For NaPF6 (Fm-3m), the biaxial strain in the (001) plane was varied to bring the minimum direct gap to 9.625 eV, within 0.020 eV. Each run was an HSE06@PBE calculation in GPAW. The crystal structures used here had been relaxed beforehand with r2SCAN. Because runs were possible at 0, +1.5, +3 and +4.5 % only, the search was restricted to this set of settings.

The first run, at +1.5 %, gave 9.734 eV.

The value was above the target. Since one run could not show the direction, a second run was made at 0 %, which gave 9.814 eV.

The last two runs, joined by a straight line, pointed to about +3.5 %. Since the nearest available setting was +3 %, the run was made there. It gave 9.616 eV.

Since this lay within the tolerance, no further runs were needed, and three runs had been made in total.